### Finding the strain along [001] under uniaxial stress that gives W3Si5Ge (Fmm2) the wanted volume per atom

Using WC in SIESTA 5.4.2, we look for the strain along [001] under uniaxial stress at which the volume per atom of W3Si5Ge (Fmm2) equals 13.634 Å³ to within 0.010 Å³. Keep in mind that calculations are available only at -3, -2, -1 and 0 %, so the answer has to be one of these settings.

A first run at -1 % gives 13.721 Å³.

So far the result is too high. Recall that stretching a crystal usually gives it more volume. Following that, we try -3 % next and obtain 13.543 Å³.

A linear estimate from the last two points puts the target near -2.0 %. We take the closest setting, -2 %, and obtain 13.632 Å³.

The result lies within the tolerance, and we are done.

The following table gathers every run from the steps above, in the order they were made.

```json
[
  {"strain (%)": -1, "volume per atom (Å³)": 13.721},
  {"strain (%)": -3, "volume per atom (Å³)": 13.543},
  {"strain (%)": -2, "volume per atom (Å³)": 13.632}
]
```